Exercise: at which biaxial strain in the (001) plane does the volume per atom of In2Ag9Au (Cmmm) reach 18.602 Å³, within 0.010 Å³? We answer this with PBE calculations in VASP. Consider only -1.2, 0, +1.2 and +2.4 %, since runs at any other setting are not possible here.

A first calculation at +1.2 % gives 18.682 Å³.

With the value too high, the next setting is chosen on the side indicated by the fact that stretching a crystal usually gives it more volume. This is -1.2 %, and the result is 18.435 Å³.

Drawing a straight line through the last two results puts the target near +0.4 %. The closest setting available is 0 %. It gives 18.597 Å³.

Since this agrees with the target 18.602 Å³ within the tolerance, the search stops here.